# A screen of crystals that contain oxygen for a given electronic permittivity

Here we have 11 crystals that contain oxygen. We want one whose electronic permittivity is 3.505, give or take 0.090. The runs use PBEsol in VASP 6.6.1, one candidate at a time.

For each candidate, earlier calculations provide the minimum direct gap. The following table collects them.

```
candidate  structure  minimum direct gap (eV)
LuYH6O6          P-6                     3.71
AlNO4            I-4                     6.45
Sr2ZrHfO6      Fm-3m                     3.46
HfSnO4        I4_1/a                     3.09
MgSiO3           R32                     5.28
Ti3GeO8           P2                     2.45
Li2YInO4       I-4m2                     2.97
LaYH6O6          P-6                     3.70
HfO2          P3_221                     4.63
LuYTa2O8          P2                     4.36
Zr2SiGeO8       Cmm2                     2.52
```

Earlier results hold a useful hint for crystals that contain oxygen. Those with a larger minimum direct gap tend to have a lower electronic permittivity. So the minimum direct gap guides the search. The first candidate is Ti3GeO8. Its electronic permittivity comes out as 6.806. The result is too high. A crystal with a larger minimum direct gap should help. We choose AlNO4, at 6.45 eV, and get 2.742. A linear estimate through the two most recent results gives a minimum direct gap of about 5.70 eV. Of the candidates still available, MgSiO3 lies nearest at 5.28 eV, and its result is 3.263. The straight line through the last two results reaches the target at a minimum direct gap of about 4.74 eV, and HfO2 (4.63 eV) is closest among those left. It gives 2.685. The result for HfO2 moved away from the target, against the rule of thumb. So the minimum direct gap is not all that counts. We continue the search. Since the value is too low, the next crystal needs a smaller minimum direct gap. LuYH6O6 has a minimum direct gap of 3.71 eV. Its calculated value is 3.480. With this crystal the search is complete.